Screening crystals of space group R3m for a given transverse speed of sound

Which of 13 crystals of space group R3m has a transverse speed of sound of 3.752 km/s, within 0.100 km/s? The transverse speed of sound is calculated with MACE-MPA-0+D3(BJ) in MACE, one candidate at a time. Earlier calculations give the following values of volume per atom for the candidates.

| candidate | volume per atom (Å³) |
|---|---|
| NbAu3Te3Se | 27.4 |
| MgZn4O5 | 12.1 |
| ZnHgTeSe | 28.9 |
| Mg2ZnCdO4 | 10.4 |
| MgZn3CdO5 | 12.9 |
| MgZn3CdSe5 | 24.6 |
| ScInN2 | 15.0 |
| AgBiAsI | 27.8 |
| Y2AlInN4 | 12.5 |
| AgBiPI | 26.1 |
| Ga2AsP | 21.5 |
| Al2AsP | 21.4 |
| ZnHgS2 | 22.6 |

To choose among the candidates, we use what earlier results show for crystals of space group R3m: a larger volume per atom mostly comes with a lower transverse speed of sound.

The search begins with ZnHgTeSe, whose transverse speed of sound is 1.435 km/s. Since the value lies below the target, we take MgZn3CdO5, whose volume per atom is smaller at 12.9 Å³. Its result is 2.551 km/s. That is below the target, so the next candidate has a smaller volume per atom: Mg2ZnCdO4, at 10.4 Å³. It gives 3.653 km/s. The result is within the tolerance. This is the crystal we were searching for.